**WGe2 (I4/mmm): solving for the biaxial strain in the (100) plane that yields a given mean nearest-neighbour distance**

This search looks for the biaxial strain in the (100) plane that brings the mean nearest-neighbour distance of WGe2 (I4/mmm) to 2.706 Å within 0.001 Å, using CP2K 2026.2 with PBE. You can choose from -0.5, 0, +0.5 and +1 %. Other settings cannot be run.

Our first setting is 0 %, which gives 2.698 Å.

Running +1 % next gives 2.713 Å. This setting was chosen because the value was too low and stretching a crystal usually moves its atoms apart.

The last two results, joined by a straight line, point to about +0.53 %. Running at the nearest available setting, +0.5 %, gives 2.706 Å.

The result falls within the tolerance, which completes the search.